We search for the biaxial strain in the (0001) plane that brings the mean nearest-neighbour distance of Ga3InTe2Se2 (P3m1) to 2.583 Å ± 0.001 Å. All runs use PBE+D3(BJ) in GPAW 26.7.0. Only the settings -4.5, -3, -1.5 and 0 % can be used.

The search begins at -1.5 %, which gives 2.573 Å.

The last result is too low, and stretching a crystal usually moves its atoms apart. The next setting is 0 %. It yields 2.582 Å.

That is close enough to 2.583 Å. No further runs are needed.